This search aims to find the biaxial strain in the (010) plane at which ZrTi3O8 (P2/m) attains a minimum direct gap of 2.374 eV, to within 0.005 eV, using PBEsol+U calculations in VASP. The crystal structures used here had been relaxed beforehand with a different method, r2SCAN. Runs were possible at -3, -2, -1 and 0 % and at no other settings, which limits the question to these points.

We begin at 0 %, which yields 2.352 eV. With the first run at a limit of the range and its value too low, the search could move in one direction only. It turned next to -1 %, and the result was 2.377 eV.

The value is therefore acceptable, and the search concludes after two runs in total. By interpolation between the runs, the setting for exactly 2.374 eV is about -0.88 %.